Which of these 13 crystals of two elements has an elastic constant C44 of 174.63 GPa, within 6.00 GPa? I calculated the elastic constant C44 one candidate at a time with PBEsol in the unnamed plane-wave code. Earlier calculations give the volume per atom of every candidate, listed below.

| candidate | volume per atom (Å³) |
|---|---|
| WN (P6_3/mmc) | 9.976 |
| AuPd (CsCl type) | 15.805 |
| Sn3N4 (P6_3/m) | 16.577 |
| MoO3 (ReO3 type) | 13.593 |
| ThNi2 (P6/mmm) | 17.591 |
| W5Mo3 (R32) | 15.811 |
| Sn5C3 (P-43m) | 20.036 |
| RhRu2 (CdI2 type) | 13.417 |
| Ti3Mo2 (R-3m) | 15.713 |
| ZrOs (CsCl type) | 17.118 |
| LaZn (CsCl type) | 25.097 |
| NbC (zinc blende) | 13.827 |
| ThCu2 (P6/mmm) | 18.529 |

Past results on crystals of two elements point one way. A larger volume per atom usually comes with a lower elastic constant C44, and that helps decide what to try.

I started with Sn3N4, which gives an elastic constant C44 of 33.88 GPa.

The result is below the target, so the next candidate should have a smaller volume per atom. WN has 9.976 Å³ and comes out at 241.78 GPa.

A linear estimate from the two most recent results suggests a volume per atom of approximately 12.108 Å³. The nearest remaining candidate is RhRu2, with 13.417 Å³, which yields 176.60 GPa.

So this crystal is the one, and no further candidates need checking.